Search for a target lattice parameter a among crystals of space group P-43m that contain phosphorus

This search aims to identify, among 11 crystals of space group P-43m that contain phosphorus, one whose lattice parameter a equals 6.19 Å within 0.05 Å. The lattice parameter a of each candidate is computed individually with CHGNet 0.3.0 in the chgnet package. The following table lists the candidates with their previously known mean atomic mass.

| candidate | mean atomic mass (u) |
|---|---|
| Ga4As3P | 66.83 |
| AlGa3P4 | 45.01 |
| Ga4Sb3P | 84.39 |
| AlIn3P4 | 61.92 |
| Al3InP4 | 39.96 |
| Ga4Bi3P | 117.10 |
| Al3BP4 | 26.96 |
| Al3GaP4 | 34.32 |
| Ga4PN3 | 43.99 |
| In4As3P | 89.38 |
| AlB3P4 | 22.91 |

Earlier results for crystals of space group P-43m that contain phosphorus show that those with a higher mean atomic mass mostly have a larger lattice parameter a. This guides the choice of candidates.

1. Beginning with AlIn3P4, the calculation yields a lattice parameter a of 5.81 Å.
2. As the value is too low, a candidate with a higher mean atomic mass is selected, namely Ga4Sb3P, with 84.39 u. Its result is 6.00 Å.
3. On a linear estimate from the last two results, the target corresponds to a mean atomic mass of about 106.86 u. The nearest remaining candidate is Ga4Bi3P, with 117.10 u. It gives 6.16 Å.

The result matches the target of 6.19 Å within the tolerance, so this crystal is the one sought, found after three runs.